**Biaxial strain in the (001) plane needed for a given minimum direct gap of AlGa5N6 (Cm)**

Which biaxial strain in the (001) plane gives AlGa5N6 (Cm) a minimum direct gap of 2.265 eV, within 0.010 eV? Runs with PBEsol in VASP are used to find it. Runs are available only at -1.6, -0.8, 0, +0.8 and +1.6 %.

The search starts at 0 %. The result is 2.225 eV.

The result is too low. To learn the direction, a second run is made at +1.6 %. It gives 2.029 eV.

The step went the wrong way, so the search turns back. The run at -1.6 % gives 2.302 eV.

From a straight line through the last two runs, the target lies at about -1.17 %. At -0.8 %, the nearest setting, the result is 2.267 eV.

This is within the tolerance of the target, so the search stops.